Here we search for the pressure that brings the lattice parameter a of SiO2 (P3_121) to 4.936 Å, to within 0.020 Å. Each trial is a calculation with BKS in LAMMPS 22 Jul 2025. Only 0, 3, 6, 9 and 12 GPa are available as settings for the runs, and any answer must be chosen from among them.

At 9 GPa, the starting point of the search, the result is 4.630 Å. With a value that is too low, we can use what physics tells us to pick the next setting. In this case pressure usually shortens the lattice parameters, which points toward 6 GPa, and that setting gives 4.714 Å. From a linear estimate based on the latest two runs, the target should be reached at about −1.9 GPa. We choose 0 GPa as the nearest setting and obtain 4.930 Å. That result is close enough to the target, 4.936 Å, and the search ends after three runs.

The following table sums up each run discussed so far, starting with the earliest.

| pressure (GPa) | a (Å) |
|---|---|
| 9 | 4.630 |
| 6 | 4.714 |
| 0 | 4.930 |